**How we set the band gap of ZrO2 (P2_1/c) by changing the thickness of a film with (010) faces**

What we set out to find was the thickness of a film with (010) faces that brought the band gap of ZrO2 (P2_1/c) to 2.488 eV within 0.004 eV, using r2SCAN calculations in the unnamed plane-wave code. Only the settings 5.2, 7.9, 10.5 and 13.1 Å are admissible for the calculations.

To begin with we ran at 7.9 Å, and the result was 2.547 eV. Since the result was too high and one run said nothing about the direction, the next run went at 13.1 Å. It came out at 2.475 eV.

We had the target bracketed by 7.9 Å and 13.1 Å, so we picked 10.5 Å from the range between them and got 2.486 eV. That was within the tolerance, so we stopped there.